For Ga2O3 (C2/m), the thickness of a film with (001) faces was sought at which the calculated mean nearest-neighbour distance equals 1.875 Å within 0.001 Å. All runs used SevenNet-l3i5 in SevenNet 0.13.0. Only the settings 5.6, 11.3, 16.9 and 22.6 Å were accessible in the calculations.

The search begins at 16.9 Å, where the result is 1.872 Å. This is below the target, and since a single run does not show which direction to take, a second run follows at 22.6 Å, giving 1.876 Å. With this value inside the tolerance, the search is complete.